This search runs through 11 crystals that contain silicon, one calculation at a time, until one has a formation energy of 0.184 eV/atom, within 0.030 eV/atom. All calculations use PBE in CP2K.

The starting point is the volume per atom of each candidate, which earlier calculations have already supplied:

```
candidate      structure  volume per atom (Å³)
Ni2Pd2PtRuSi3       Amm2                 13.41
HfSi5Ge3C3          P3m1                 15.34
Si7Ge3              Imm2                 21.38
Ti3CoSi4              Pm                 14.07
CoPdSi4           P4/mmm                 14.39
Si5Sn3               R3m                 26.18
SiGe               P-3m1                 22.03
TiSi               I-4m2                 16.00
Zr2GaSi3            C2/m                 17.25
YTaSiGe               Pc                 18.59
Hf2SiGeO8           Immm                 10.78
```

In earlier results for crystals that contain silicon, the volume per atom and the formation energy have mostly risen together, so that a larger volume per atom meant a higher formation energy. The search follows this trend.

The first candidate is YTaSiGe, whose formation energy comes out at -0.450 eV/atom. To bring the value up toward the target, we take SiGe, with a larger volume per atom of 22.03 Å³. Its result is 0.046 eV/atom. This is too low, so the next candidate should have a larger volume per atom: Si5Sn3, with 26.18 Å³. It gives 0.163 eV/atom. The search stops at Si5Sn3, whose result of 0.163 eV/atom meets the target, after three runs.